The aim is a density of 9.806 g/cm³ for Zr2Hf2CN2 (R3m), within 0.020 g/cm³, and the setting to vary is the biaxial strain in the (0001) plane. Each run is a PBE calculation in CP2K. Keep in mind that the only settings I am able to compute are -0.75, 0, +0.75 and +1.5 %.

Starting at 0 %, I find 9.909 g/cm³.

I have a value that is too high. Because stretching a crystal usually lowers its density, the next setting to try is +0.75 %, and it yields 9.806 g/cm³. That meets the target 9.806 g/cm³ within the tolerance, and I stop.